### Searching crystals of two elements for a wanted volume per atom

I want to find which of 11 crystals of two elements has a volume per atom of 10.3 Å³, within 0.6 Å³. I calculate the volume per atom for one candidate at a time with MS2 in GPAW.

I list the known mean atomic mass of every candidate here:

```
candidate          mean atomic mass (u)
GaN (wurtzite)                     41.9
AlN (wurtzite)                     20.5
SnSe2 (CdI2 type)                  92.2
TaSe2 (CdI2 type)                 113.0
MoTe2 (P6_3/mmc)                  117.0
SnO2 (rutile)                      50.2
GaP (wurtzite)                     50.3
SiC (wurtzite)                     20.0
TiSe2 (CdI2 type)                  68.6
MoSe2 (P6_3/mmc)                   84.6
ZnS (wurtzite)                     48.7
```

Earlier results for crystals of two elements show that those with a higher mean atomic mass mostly have a larger volume per atom. I use this to choose the next candidate.

The first candidate is GaP, and its volume per atom comes out as 20.7 Å³. Above target. Next candidate: SiC, mean atomic mass 20.0 u, which is lower. It gives 10.4 Å³. Close enough to 10.3 Å³. This is the one.